Finding the share of Bi replaced by Sb that gives InBi (P4/nmm) the volume per atom we want

Which share of Bi replaced by Sb gives InBi (P4/nmm) a volume per atom of 28.39 Å³, to within 0.09 Å³? We find out by calculating with PBEsol in the unnamed plane-wave code. Here the calculations cover 0, 25, 50, 75 and 100 % and no other settings.

We begin with 25 %, which gives 28.85 Å³.

That lands above the target. To see which way to go, we run a second time at 50 % and get 28.40 Å³.

We are within the tolerance now, so we can stop. In total it takes two runs.